# Finding the share of Hf replaced by Ti that gives HfN (rock salt) a chosen lattice parameter b

At which share of Hf replaced by Ti does the lattice parameter b of HfN (rock salt) reach 3.1386 Å, within 0.0100 Å? Calculations with PET-MAD-S 1.6 in UPET 0.3.1 answer this. Runs are possible at 0, 33.3, 66.7 and 100 %, and not at any setting in between.

The search starts at 0 %, with a result of 3.2036 Å.

The first run used a setting at one end of the available range, and its result was too high. Only settings on one side of it remain, so the next run uses 33.3 %, which gives 3.1436 Å.

The result lies within the tolerance, and the search stops here.